Among 10 crystals of three elements, the search looks for an effective electron mass of 0.383 mₑ, within 0.020 mₑ. Each candidate is calculated in turn with PBE in VASP 6.6.1.

The table lists the band gap of every candidate, taken from earlier calculations.

```
candidate  structure  band gap (eV)
SiGeC14         Imm2          1.546
GeSnC2          P3m1          1.309
Al3InP4         P3m1          1.496
Ag3Br2Cl       P-3m1          0.727
MgZn4Se5         R3m          1.284
HfZnO3           R3c          3.403
Ga5AsP4         Imm2          1.216
BaBrF         P4/nmm          4.863
LiMgF3          Cmcm          7.070
SnSiO4          Pnc2          2.077
```

Earlier results for crystals of three elements show that those with a larger band gap mostly have a larger effective electron mass. This guides the choice here.

For LiMgF3, the first candidate, the result is 0.608 mₑ.

Too high, so next is HfZnO3, with its smaller band gap (3.403 eV). It comes out at 0.388 mₑ.

This is the crystal that was sought, and the search ends.